How the share of Ga replaced by In controls the lattice parameter c of AlGa3As2P2 (Pm)

The task is to find the share of Ga replaced by In at which AlGa3As2P2 (Pm) has a lattice parameter c of 7.041 Å, to within 0.020 Å, using calculations with rev-vdW-DF2 in CP2K 2026.2. You are limited to the settings 0, 33.3, 66.7 and 100 %, and no runs can be made at values in between.

A first run at 100 % gives a value of 7.259 Å. Since the first run already sat at an end of the range and came out too high, the search can only move the other way. 66.7 % gives 7.152 Å. The linear estimate based on the last two runs is about 32 %. Since 33.3 % is the nearest setting we have, we run there and find 7.038 Å. That is close enough to the target of 7.041 Å, and the search stops after three runs.